**Search over biaxial strain in its plane for a specified band gap of Mo2SeS3 (single layer)**

We require the biaxial strain in its plane that brings the band gap of Mo2SeS3 (single layer) to 1.69 eV (tolerance 0.02 eV). Runs were made with VASP at the PBE level. Runs are limited to -0.8, 0, +0.8 and +1.6 %, and no intermediate settings are available.

We began at 0 %, which gives 1.61 eV.

This is too low, and a single run does not show which way to go, so a second run was made at +0.8 %. It gives 1.47 eV.

A straight line through the last two runs reaches the target at about -0.46 %. The nearest available setting is -0.8 %, which gives 1.69 eV.

This meets the target of 1.69 eV within tolerance. The search is complete after three runs.

For reference, all runs are tabulated below in chronological order.

| strain (%) | band gap (eV) |
|---|---|
| 0 | 1.61 |
| 0.8 | 1.47 |
| -0.8 | 1.69 |